The task: find which of 9 films with (100) faces reaches a work function of 4.309 eV, within 0.040 eV, calculating one candidate at a time with PBE in Quantum ESPRESSO.

For each candidate, the mean nearest-neighbour distance is known from earlier calculations:

```
candidate        crystal structure    film  mean nearest-neighbour distance (Å)
NiPdGe2(100)                Pmn2_1   5.3 Å                                 2.39
Fe5Ni(100)                    Cmmm   4.0 Å                                 2.40
PdPtSiGe(100)               Pmn2_1   5.4 Å                                 2.43
La2AlPtSi2(100)               Imm2   4.3 Å                                 2.65
TiNbB2(100)                 Pmn2_1   7.7 Å                                 2.05
RuWO4(100)                    Cmmm  13.6 Å                                 1.92
BaAgRhAs2(100)               I-4m2   4.4 Å                                 2.59
LaIr2Si2(100)               I4/mmm   6.2 Å                                 2.53
NbMo(100)                     Cmmm   4.8 Å                                 2.67
```

For films with (100) faces, earlier results link a larger mean nearest-neighbour distance to lower values of work function in most cases, which guides the choice of candidate.

First comes NiPdGe2(100), which gives 4.378 eV. This is above the target. A candidate with a larger mean nearest-neighbour distance should help, and Fe5Ni(100) has one, at 2.40 Å. Its result is 4.660 eV. Fe5Ni(100) does not follow the rule of thumb: its result is further from the target. Other factors besides the mean nearest-neighbour distance play a part, and the search continues. Since the value is too high, a crystal with a larger mean nearest-neighbour distance comes next. That is BaAgRhAs2(100), at 2.59 Å, and it yields 4.332 eV. Being close enough to 4.309 eV, this crystal ends the search.